Among 11 crystals of three elements, we looked for a crystal whose band gap came to 3.57 eV, to within 0.10 eV, running revPBE in ABINIT 10.8.3 for one candidate at a time. All the crystal structures had been relaxed beforehand with PBEsol, and those were the structures the calculations used.

This was the mean atomic mass we already knew for each candidate:

| candidate | structure | mean atomic mass (u) |
|---|---|---|
| Ga2CdO4 | spinel | 45.12 |
| Ti2TaRu3 | P4/mmm | 96.65 |
| Ba3SeO2 | I4/mmm | 87.16 |
| Hg2AsI | R3m | 150.75 |
| TiTaAl2 | Pmmm | 70.70 |
| KHS | P2_1/m | 24.06 |
| PbZrO3 | P4mm | 69.28 |
| HfNb3O8 | C2/m | 48.77 |
| HfPbO3 | cubic perovskite | 86.74 |
| K2SiO3 | Cmc2_1 | 25.71 |
| Cs2PdC2 | P-3m1 | 79.25 |

Earlier results for crystals of three elements showed that those with a higher mean atomic mass mostly had a smaller band gap. We used that to guide the choice.

First up was HfPbO3. Its band gap was 2.60 eV. With the result below the target, we chose PbZrO3, which had a lower mean atomic mass at 69.28 u, and got 2.32 eV. This time the rule of thumb failed. PbZrO3 took us further from the target, so the mean atomic mass was not all that counted. We kept going. Since the result was below the target, we moved to a lower mean atomic mass and took Ga2CdO4 (45.12 u), which gave 1.96 eV. The result for Ga2CdO4 moved away from the target, against the rule of thumb, so mean atomic mass was not all that mattered. We went on with the search. Since the result was below the target, we moved to a lower mean atomic mass and took KHS (24.06 u), which gave 3.63 eV. We stopped at KHS, with 3.63 eV, close enough to 3.57 eV and reached after four runs.